A target c-axis product of resistivity and mean free path for CuSn (NiAs type) and the pressure that yields it

This search concerns CuSn (NiAs type). We want its c-axis product of resistivity and mean free path to come to 10.134 ×10⁻¹⁶ Ω m², within 0.007 ×10⁻¹⁶ Ω m², by choosing the pressure. Each setting is calculated with PBEsol in VASP 6.6.1. Settings in between cannot be run. The allowed settings are 0, 2, 4 and 6 GPa.

The first run is at 2 GPa. It gives 10.032 ×10⁻¹⁶ Ω m². Too low so far. A single run cannot show the direction. We therefore try 0 GPa, which gives 9.982 ×10⁻¹⁶ Ω m². A linear estimate from the last two runs points to about 6.1 GPa. We take the nearest setting, 6 GPa. The result is 10.131 ×10⁻¹⁶ Ω m². The result agrees with 10.134 ×10⁻¹⁶ Ω m² within the tolerance. The search ends after three runs.

All runs just described are gathered in the table below. Read it from top to bottom to follow the order of the work.

\begin{tabular}{lr}
\hline
pressure (GPa) & c-axis product of resistivity and mean free path (×10⁻¹⁶ Ω m²) \\
\hline
2 & 10.032 \\
0 & 9.982 \\
6 & 10.131 \\
\hline
\end{tabular}